At which pressure does the lattice parameter a of HfN (rock salt) reach 4.4945 Å, within 0.0030 Å? Calculations with PBE in SIESTA answer this. Calculations can be done at 0, 3, 6 and 12 GPa and at no other setting.

The search begins at 0 GPa, with a result of 4.5543 Å. It is known that pressure usually shortens the lattice parameters. With the current value too high, the search continues at 6 GPa, which yields 4.5213 Å. A linear estimate from the last two runs puts the target at about 10.9 GPa. The nearest available setting, 12 GPa, gives 4.4950 Å. This agrees with 4.4945 Å to within the tolerance, and the search is complete.